# Finding the share of Si replaced by In at which TiTaSi2Ge2 (C2) reaches a given lattice parameter a

At what share of Si replaced by In does the lattice parameter a of TiTaSi2Ge2 (C2) reach 4.9359 Å, to within 0.0070 Å? We answer this with calculations using r2SCAN in VASP. We are restricted to the settings 0, 8.33, 12.5 and 25 %, and no other runs can be performed.

Starting at 12.5 %, we find 4.9645 Å. That lies too high, but with only one result we cannot yet tell which way to move. A second run at 25 % gives 5.0243 Å. If the last two results are joined by a straight line, the target falls at about 6.5 %. We calculate at 8.33 %, the available setting nearest to it, and get 4.9375 Å. The result is within the tolerance of the target, so we stop here, having made three runs.